The search covers 11 films with (001) faces that contain oxygen. The target is an electron affinity of 4.640 eV with a tolerance of 0.100 eV, and each candidate is calculated singly with PBE in VASP. The band gap of every candidate is known from earlier calculations. The following table collects these values.

| candidate | crystal structure | film | band gap (eV) |
|---|---|---|---|
| LaInO3(001) | Pnma | 11.5 Å | 2.06 |
| GeSnO4(001) | P2_1/c | 5.0 Å | 0.92 |
| Mg3Si3Se2O7(001) | – | 7 Å, Se at the surface | 1.03 |
| GeO2(001) | – | 9 Å, O at the surface | 0.47 |
| LiInO2(001) | I4_1/amd | 4.8 Å | 0.63 |
| KSeClO3(001) | – | 7 Å, Se at the surface | 1.09 |
| GaBiO3(001) | C2/m | 20.7 Å | 1.80 |
| MgSiO3(001) | C2/c | 7.4 Å | 2.59 |
| CdSnO3(001) | Pnma | 11.1 Å | 0.61 |
| SiO2(001) | P4_12_12 | 12.4 Å | 3.68 |
| In2WO6(001) | P4_2/mnm | 19.3 Å | 1.27 |

Earlier results for films with (001) faces that contain oxygen show that the band gap and the electron affinity mostly move in opposite directions. This trend guides the choice of candidates. First, In2WO6(001) is examined. Its electron affinity is 3.487 eV. Too low a value calls for a smaller band gap. The candidate GeO2(001), with 0.47 eV, is calculated next and gives 6.535 eV. A linear estimate from the last two results places the target near a band gap of 0.97 eV. The closest remaining candidate is GeSnO4(001), at 0.92 eV. Its result is 6.460 eV. The result is above the target. Moving to a larger band gap leads to KSeClO3(001), whose band gap is 1.09 eV. The calculation gives 4.613 eV. With this result the sought crystal is found. The search is complete.